The task is to find, among 10 crystals that contain chlorine, one whose mean nearest-neighbour distance equals 2.8547 Å to within 0.0200 Å. Candidates are calculated one after another with vdW-DF-C09, using SIESTA. Each candidate's mean atomic mass is known from the outset and appears in the table below.

```
candidate   structure  mean atomic mass (u)
PbCl2            Pnma                 92.70
Cs2ScAgCl6      Fm-3m                 63.13
GaCl             R-3m                 52.59
SrHgCl3           R3c                 78.91
GaSbCl          P-3m1                 75.64
NbPCl           P-6m2                 53.11
AgCl        rock salt                 71.66
CsCl        rock salt                 84.18
TlCl        rock salt                119.91
YCl              R-3m                 62.18
```

For crystals that contain chlorine, earlier work suggests a general tendency: where the mean atomic mass is higher, the mean nearest-neighbour distance is mostly larger as well. The search makes use of this.

1. The first candidate is YCl, whose mean nearest-neighbour distance comes out as 2.7492 Å.
2. With the value below the target, AgCl is chosen for its higher mean atomic mass of 71.66 u. Its result is 2.7359 Å.
3. Despite its mean atomic mass, AgCl leaves the value further from the target than before. The guide is imperfect, and the search goes on from here. Since the value is too low, the next candidate should have a higher mean atomic mass. SrHgCl3, with 78.91 u, gives 2.8511 Å.

SrHgCl3 meets the target with 2.8511 Å, after three runs.